The question is which of 12 crystals that contain sulfur comes within 0.05 eV/atom of a cohesive energy of 3.53 eV/atom. Calculations with RPA@HF in VASP 6.6.1 check one candidate at a time. The crystal structures come from an earlier relaxation with r2SCAN. Already known for each candidate is the mean atomic mass, listed here:

```
candidate           mean atomic mass (u)
TeSO6 (R-3)                        31.96
SiS2 (rutile)                      30.74
AlAgS2 (P3m1)                      49.74
AlCuS2 (R-3m)                      38.66
ZnCdSeS (Pmm2)                     72.21
Be2GaCuS4 (I-42m)                  34.94
Be2AlCuS4 (I-42m)                  29.60
SnSeS (I2_12_12_1)                 76.58
AlPSe2S2 (C2)                      46.67
CuBS2 (I-42d)                      34.62
MgCdSeS (Pmm2)                     61.94
InTlTeS4 (I-4)                     82.15
```

In crystals that contain sulfur, a higher mean atomic mass usually comes with a lower cohesive energy, according to earlier results. The search relies on this.

The search begins with TeSO6, whose cohesive energy is 2.71 eV/atom. The result stays under the target. The next candidate, Be2AlCuS4, has a lower mean atomic mass (29.60 u) and gives 4.12 eV/atom. The result exceeds the target. We move to a higher mean atomic mass and pick SiS2 (30.74 u), which gives 3.54 eV/atom. The value falls within the tolerance, which makes this the crystal the search looks for.